Candidates are 10 crystals of space group P6_3mc that contain oxygen. Want formation energy at −1.331 eV/atom, within 0.030 eV/atom. PBE+U in VASP, one at a time.

Each candidate already has a calculated volume per atom. The values are below.

```
candidate   volume per atom (Å³)
Rb3K3MnO4                  21.50
NaVBe4O7                    8.48
MnHg3OF6                   14.66
Rb6MnO4                    23.07
RbFe4SbO7                  13.82
Li2Cr3TeO8                 10.86
Sr3MnIr2O9                 13.25
Li2Ni3MoO8                 10.18
NbMn3Cu2O8                 11.50
MnZnCr3O8                  11.16
```

For crystals of space group P6_3mc that contain oxygen, a larger volume per atom mostly goes with a higher formation energy. That is from earlier results. We use it to pick the next candidate.

Began with MnZnCr3O8, which gives −1.989 eV/atom. Too low a result points to a larger volume per atom, and Rb3K3MnO4, at 21.50 Å³, is calculated next, yielding −1.380 eV/atom. Linear estimate for volume per atom: 22.33 Å³. Rb6MnO4 is closest among those left, with 23.07 Å³. Value −1.346 eV/atom. So this crystal meets the target of −1.331 eV/atom. Search finished after three runs.